Finding the biaxial strain in the (010) plane that gives AlInO3 (Imma) a wanted density

Using PBE in VASP 6.6.1, we calculate the density of AlInO3 (Imma) at several values of the biaxial strain in the (010) plane until it reaches 6.182 g/cm³, within 0.010 g/cm³. Here the available settings are -2, -1, 0, +1 and +2 %, and results exist for no others.

At -2 %, the first run gives a value of 6.257 g/cm³.

As the value we have is too high, we use the fact that stretching a crystal usually lowers its density to decide where to go next. This points to 0 %, for which the calculation gives 6.116 g/cm³.

Drawing a straight line through the last two results, we expect the target near -0.9 %. We therefore run at -1 %, the closest available setting, and obtain 6.188 g/cm³.

That is the answer: -1 %, with a value of 6.188 g/cm³, meets the target of 6.182 g/cm³, found after three runs.